The task is to find the biaxial strain in the (001) plane for which the mean nearest-neighbour distance of MgZnO2 (P-4m2) equals 1.946 Å, allowing 0.001 Å. Runs are done with LDA in VASP 6.6.1. The available settings are -3, -2, -1 and 0 %. No runs are possible between or beyond them.

First run at -2 %: 1.943 Å. As the value is too low and stretching a crystal usually moves its atoms apart, the search moves to 0 %. This gives 1.950 Å.

Drawing a straight line through the last two points puts the target near -1.1 %. The closest setting on offer is -1 %. Result: 1.946 Å. Inside the tolerance, so search finished. Total: three runs.